Finding the thickness of a hydrogen-capped film with (110) faces at which SiC (zinc blende) reaches a target band gap

Target: a band gap of 2.449 eV for SiC (zinc blende), with a tolerance of 0.060 eV. We vary the thickness of a hydrogen-capped film with (110) faces and calculate each case with rSCAN in GPAW. Before these calculations, the structures had been relaxed with PBE. Only 4.6, 9.3, 13.9 and 18.6 Å are possible settings for a run here.

The first run, at 4.6 Å, gives 3.103 eV. The first run used an end of the available range and gave a value above the target. Only settings on one side remain, so 13.9 Å is run next. It gives 2.063 eV. The runs at 4.6 Å and 13.9 Å enclose the target. A run at 9.3 Å, between them, gives 2.422 eV. That is inside the tolerance. No further runs are needed.